This entry determines, by rSCAN calculations in VASP, the pressure at which TiO2 (I4_1/amd) attains a lattice parameter a of 3.7685 Å within 0.0020 Å. Only the settings 0, 3, 6, 9 and 12 GPa are open to calculation.

At 12 GPa the result is 3.7548 Å.

So far the result is too low. It is known that pressure usually shortens the lattice parameters. This points me to 6 GPa, and that run gives 3.7698 Å.

This result lies close enough to 3.7685 Å, and the search ends after two runs.

By interpolating between the runs I estimate that exactly 3.7685 Å is reached at about 6.52 GPa.